# The effective hole mass of crystals that contain mercury and the search for a target value

This section describes a search among 11 crystals that contain mercury for an effective hole mass of 2.34 mₑ, allowing 0.04 mₑ. Candidates are calculated one at a time with LDA in GPAW.

The table below lists the band gap of each candidate, as known from earlier calculations.

\begin{tabular}{lrr}
\hline
candidate & structure & band gap (eV) \\
\hline
Zn5CdHg2Te8 & Pm & 0.457 \\
Zn5Hg3S8 & Pm & 0.709 \\
Hg3PbF8 & Pm-3m & 1.732 \\
BeHgS2 & P3m1 & 0.769 \\
Mg3HgSe4 & P-43m & 1.380 \\
HfHg2Se4 & I-4 & 1.008 \\
Mg3Cd4HgTe8 & Pm & 0.828 \\
Ag2HgI4 & P-42m & 0.908 \\
Mg4ZnHgO6 & P-3m1 & 1.287 \\
Zn5HgTe6 & P3m1 & 0.539 \\
BeHgS2 & P-4m2 & 1.120 \\
\hline
\end{tabular}

The search is guided by a trend seen in earlier results for crystals that contain mercury, namely that those with a larger band gap mostly also have a larger effective hole mass.

1. Our first calculation is for Zn5Hg3S8, and the result is 0.27 mₑ.
2. The result lies below the target, and we therefore turn to a crystal with a larger band gap: Mg3HgSe4, whose band gap is 1.380 eV. It gives 0.35 mₑ.
3. Since the value is too low, we choose Hg3PbF8, which has a larger band gap of 1.732 eV. The calculation yields 2.34 mₑ.

With this value inside the tolerance, the search is complete after three runs, and this crystal is the one sought.